Take 10 crystals of space group P-3m1. We're looking for a volume per atom of 26.7 Å³, to within 0.4 Å³. We compute one candidate at a time, with PBE+D3(BJ) in VASP. What we know going in is the mean atomic mass of every candidate:

```
candidate   mean atomic mass (u)
Bi4SeS                     157.8
HfSnS4                      70.9
Ga4PbTe7                   114.9
ZrHf3S8                     73.6
NbBrN                       62.3
TiVS4                       37.8
TiNbS4                      44.8
TiTeS                       69.2
VPt2Te2Se4                 112.5
SnTeS                       92.8
```

Earlier results for crystals of space group P-3m1 show a pattern. Those with a higher mean atomic mass mostly have a larger volume per atom. We use that to pick the next candidate.

Let's begin with ZrHf3S8. We get 21.6 Å³. Below target. Next is VPt2Te2Se4, whose mean atomic mass is higher, at 112.5 u. We get 21.6 Å³. The value is too low, so we move to a higher mean atomic mass. We take Bi4SeS (157.8 u) and get 29.3 Å³. That's above the target. We go for a lower mean atomic mass: Ga4PbTe7, with 114.9 u. Result: 26.9 Å³. That matches 26.7 Å³. This is the one. It took four runs.